It is to be determined at which strain along [001] under uniaxial stress a mean nearest-neighbour distance of 2.2282 Å ± 0.0005 Å is obtained for Fe3P (I-4). PBEsol calculations are run in the unnamed plane-wave code for this. No settings other than -1, -0.5, 0, +0.5 and +1 % are accessible for the runs.

A starting run at 0 % yields 2.2303 Å. Because stretching a crystal usually moves its atoms apart, a value that is too high indicates on which side the next setting should lie. The setting −1 % was taken and yielded 2.2259 Å. From a straight line through the last two results, the target is expected near −0.48 %. The run is made at −0.5 % and gives 2.2279 Å. The result lies close enough to the target, and no further runs are needed. In total, three runs were made.